Calculations with PET-MAD-S 1.6 in UPET 0.3.1, made for one candidate at a time, are used to identify which of 9 crystals of four elements has a maximum zone-centre phonon frequency without LO shift of 700 cm⁻¹, within 20 cm⁻¹. Known from earlier calculations, the volume per atom of the candidates is as follows.

| candidate | volume per atom (Å³) |
|---|---|
| CsWN2F (P4/mmm) | 14.363 |
| AlIn2Sb2P (I-4m2) | 29.865 |
| K2GeSnBr6 (Pm) | 35.495 |
| V2WCN2 (P3m1) | 9.261 |
| Zr2TaSiC4 (P3m1) | 14.293 |
| Hf5Ge3PbC3 (P3m1) | 20.360 |
| Al6Sb3As2P (Cm) | 25.662 |
| Al2GaBSb4 (P3m1) | 26.429 |
| ScPb2PTe6 (Fm-3m) | 32.341 |

Guided by earlier results for crystals of four elements, in which a larger volume per atom mostly came with a lower maximum zone-centre phonon frequency without LO shift, the search picks its candidates accordingly. For the first candidate, ScPb2PTe6, the maximum zone-centre phonon frequency without LO shift comes out as 215 cm⁻¹. A smaller volume per atom is needed after this low result, and V2WCN2, at 9.261 Å³, is calculated next, giving 696 cm⁻¹. With this value inside the tolerance, the search is complete after two runs.